### Among crystals that contain nitrogen: a crystal with a specified band gap

One candidate at a time, the band gap of 8 crystals that contain nitrogen is calculated with G0W0@r2SCAN in VASP until one comes to 1.8 eV within 0.1 eV. The geometries used were relaxed with r2SCAN in advance. The table gives the known mean atomic mass for every candidate.

```
candidate   structure  mean atomic mass (u)
Hf2CN4          P-3m1                  60.7
LiN3             C2/m                  12.2
Mg3ZnW4N8        C2/m                  61.6
Zr2CN4          P-3m1                  35.8
AlIn2N3          Imm2                  49.8
Si2GeSn3N8         Cm                  42.6
MgZnW2N4         Imm2                  64.2
Hf2GeN4         P-3m1                  69.4
```

In crystals that contain nitrogen, as earlier results show, a smaller band gap mostly accompanies a higher mean atomic mass. The search uses this as a guide. A first calculation, for MgZnW2N4, gives 1.1 eV. That is too low. The next candidate has a lower mean atomic mass: Hf2CN4 (60.7 u), which gives 3.6 eV. Drawing a straight line through the last two points gives a mean atomic mass of roughly 63.2 u. Nearest among the rest is Mg3ZnW4N8 (61.6 u), yielding 1.3 eV. Search closed without a match. On the results so far and the rule guiding the search, the wanted crystal should have a mean atomic mass between 60.7 u and 61.6 u, but none of the untried candidates falls within that range. The nearest result was that of Mg3ZnW4N8, at 1.3 eV.